**Looking through crystals that contain aluminium for a set band gap**

Which of 16 crystals that contain aluminium has a band gap of 1.37 eV, within 0.20 eV? The band gap is calculated with rev-vdW-DF2 in VASP, one candidate at a time. The geometries used here were relaxed in advance with PBEsol. The mean atomic mass of each candidate is known in advance, as the table shows:

| candidate | structure | mean atomic mass (u) |
|---|---|---|
| Lu2ScAlO6 | R3 | 51.79 |
| ScAlInN3 | P3m1 | 38.13 |
| AlNiCuRu | P4mm | 62.57 |
| AlIn5N6 | Cm | 57.09 |
| ScAlN2 | P-6m2 | 24.99 |
| TiAl3O6 | R3 | 22.48 |
| Lu2AlGaO6 | R3 | 54.26 |
| AlAu2BC2 | P-6m2 | 75.96 |
| TiTa4Al18W | Cmmm | 60.05 |
| YAl2N3 | Cmc2_1 | 30.82 |
| Al2AsP | Cm | 39.96 |
| ScAlN2 | R-3m | 24.99 |
| Hf3Al3C5 | P6_3/mmc | 61.50 |
| TiTa2Al9 | Fmmm | 54.38 |
| Al2Ga2Se3S3 | Cm | 52.65 |
| Al2O3 | R-3c | 20.39 |

The choice of candidates draws on a trend seen in crystals that contain aluminium. There, a higher mean atomic mass mostly goes with a smaller band gap. We start with YAl2N3. The calculation gives 2.28 eV. This is above the target. A candidate with a higher mean atomic mass should help, and Al2AsP has one, at 39.96 u. Its result is 1.42 eV. It lies within the tolerance, so this is the crystal that was sought. The search took two runs.